# Adjusting the biaxial strain in the (111) plane to reach a target density of states near the Fermi level in Cu3AsS4 (P-43m)

The task was to determine the biaxial strain in the (111) plane that brings the density of states near the Fermi level of Cu3AsS4 (P-43m) to 0.33 states/eV per atom within 0.01 states/eV per atom. I used r2SCAN+SOC in the unnamed plane-wave code for this. Please keep in mind that the runs are restricted to 0, +1, +2 and +3 %.

I began at 0 %, which gave 0.28 states/eV per atom. +1 % was tried next, because the first run, made at the end of the range of settings, gave a value that was too low and left candidates on one side only. It gave 0.30 states/eV per atom. The last step went the right way but not far enough, so I went further, to +2 %. It gave 0.33 states/eV per atom. As this is within the tolerance, no further runs were needed. The search took three runs in total.